Among 12 crystals that contain arsenic, we look for a maximum zone-centre phonon frequency without LO shift of 379.23 cm⁻¹ within 10.00 cm⁻¹. Candidates are run one after another with r2SCAN in the unnamed plane-wave code. Earlier calculations give the mean nearest-neighbour distance of each candidate, listed below.

```
candidate             mean nearest-neighbour distance (Å)
CaBiAsO6 (P312)                                    1.9393
Ga5SbAsP3 (R3m)                                    2.4009
Ca4As2O (I4/mmm)                                   2.5677
ZnTlAsSe (R3m)                                     2.5189
SrTiNiAs2 (I-4m2)                                  2.6325
In3AsP2 (P-4m2)                                    2.5773
ZrHfAsC (P4/mmm)                                   2.5472
MgSiAsP (I2_12_12_1)                               2.3593
Ga2In4Sb3As3 (P3m1)                                2.6432
GaIn5AsP5 (Pmm2)                                   2.5251
TiAs (NiAs type)                                   2.6019
SrCd2As2 (P-3m1)                                   2.8200
```

Among crystals that contain arsenic, a larger mean nearest-neighbour distance has mostly gone with a lower maximum zone-centre phonon frequency without LO shift in earlier results, and the search uses this as a guide. For GaIn5AsP5, the first candidate, the result is 343.32 cm⁻¹. With the result too low, we turn to Ga5SbAsP3, which has a smaller mean nearest-neighbour distance (2.4009 Å). Result: 373.53 cm⁻¹. With 373.53 cm⁻¹, Ga5SbAsP3 reaches the target of 379.23 cm⁻¹. This took two runs.